Which biaxial strain in the (0001) plane brings the volume per atom of ZrHf3Nb2N6 (P3m1) to 11.68 Å³, within 0.02 Å³? The answer is sought with PET-OMat-S in UPET. Calculations are available only at the following settings: -1.2, 0, +1.2 and +2.4 %.

The search begins at 0 %, with a result of 11.54 Å³. The value so far is too low. Since stretching a crystal usually gives it more volume, the next run moves to +2.4 %, which gives 11.80 Å³.

From the last two runs, a linear estimate gives about +1.3 %. The closest available setting, +1.2 %, yields 11.67 Å³. Here the result meets the tolerance, and the search ends.